Which of 14 crystals that contain phosphorus has a maximum zone-centre phonon frequency without LO shift of 271 cm⁻¹, within 20 cm⁻¹? Runs with SevenNet-l3i5 in SevenNet 0.13.0 test one candidate at a time. For every candidate, the mean atomic mass is known in advance. It is listed below.

| candidate | mean atomic mass (u) |
|---|---|
| In4AsP2N (R3m) | 76 |
| AlIn2B2P5 (Cm) | 43 |
| Mg2ScPO2 (I4/mmm) | 26 |
| Al5SbAs3P (R3m) | 51 |
| TaP (rock salt) | 106 |
| Ga2Sb2P3Cl3 (Pmm2) | 58 |
| Ti4P2C (P-62m) | 38 |
| CaCdGeP2 (P6_3mc) | 57 |
| In3AuP2Te2 (P-4m2) | 107 |
| Zn2PF (P-6m2) | 45 |
| NbSb2PO10 (Pm) | 38 |
| LaMg2PO2 (I4/mmm) | 42 |
| In2AsP (P-4m2) | 84 |
| Ga4In4As3P5 (Cm) | 70 |

The choice uses a trend seen before in crystals that contain phosphorus. Crystals of this kind with a higher mean atomic mass mostly have a lower maximum zone-centre phonon frequency without LO shift. The search starts with AlIn2B2P5. Result: 723 cm⁻¹. Too high. So the next candidate has a higher mean atomic mass. This is TaP, at 106 u. Result: 259 cm⁻¹. The result is within the tolerance. This crystal is the answer. The search took two runs.